This section determines the biaxial strain in the (0001) plane at which the strain normal to the plane of MgZnO2 (P3m1) reaches 1.9 %, within 0.2 %. The answer is obtained from PBE calculations in VASP. The available runs are restricted to the settings -2, -1, +1 and +2 %.

The search starts at -1 %, where the result is 1.0 %.

It is known that a crystal that is stretched in a plane usually gets thinner across it. With the present value too low, the appropriate next setting is -2 %, and it gives 1.9 %. The value is within the tolerance of the target, so the search stops here, after two runs in total.